Calculations with r2SCAN+D3(BJ) in the unnamed plane-wave code were made for one candidate after another, to find among 10 crystals of space group C2/m one with an effective hole mass of 0.45 mₑ within 0.07 mₑ.

Values of the band gap, taken from earlier calculations, were available for all candidates and are listed below.

```
candidate   band gap (eV)
BiBr                0.871
Ge3As2P             0.667
Pt2Sn3S10           1.560
ZrHf2Te2S4          0.605
KZr2BiO6            3.353
Mg2V2O7             2.868
MgP2O6              5.946
TiGeTe6             0.384
HfSeS               0.898
AlCl3               5.839
```

In earlier results for crystals of space group C2/m, those with a larger band gap had mostly shown a larger effective hole mass. The candidates were selected on this basis.

First, Pt2Sn3S10 was calculated, giving 1.41 mₑ.

This was too high, so a crystal with a smaller band gap came next: TiGeTe6, with 0.384 eV. It gave 0.40 mₑ.

The result matched the target of 0.45 mₑ within the tolerance, so this crystal was the one sought.